I ask at which share of As replaced by P the formation energy of AlAsO4 (P3_121) reaches -2.259 eV/atom, within 0.030 eV/atom, and answer it with PBEsol calculations in VASP 6.6.1. The available settings are limited to 0, 33.3, 66.7 and 100 %. No other settings can be run.

The run at 66.7 % comes first and gives -2.494 eV/atom. This lies too low, but from one point I cannot tell which way the setting should move. A second run at 0 % gives -2.031 eV/atom. Drawing a straight line through the two latest results, I expect the target at roughly 33 %. The nearest setting I can use is 33.3 %. It gives -2.262 eV/atom. This is within the tolerance, so I stop here.